The search described here concerns the thickness of a film with (11-20) faces at which the surface energy of HfWN2 (P-6m2) attains 2.310 J/m², allowing a deviation of 0.009 J/m². It relies on calculations with PBE, run in GPAW 26.7.0. For this purpose, computations are limited to the values 4.4, 5.9, 7.4 and 8.8 Å.

The search begins at 5.9 Å, where the result is 2.373 J/m².

The result lies above the target. Since one run alone does not show which way to go, a further calculation follows at 4.4 Å. It yields 2.494 J/m².

The previous run departed further from the target. The search accordingly continues at 7.4 Å, in the opposite direction, and returns 2.348 J/m².

Since the previous change was in the right direction but too small, the setting is advanced to 8.8 Å, where the result is 2.314 J/m².

The result is therefore close enough to the target of 2.310 J/m², and the search ends after four runs.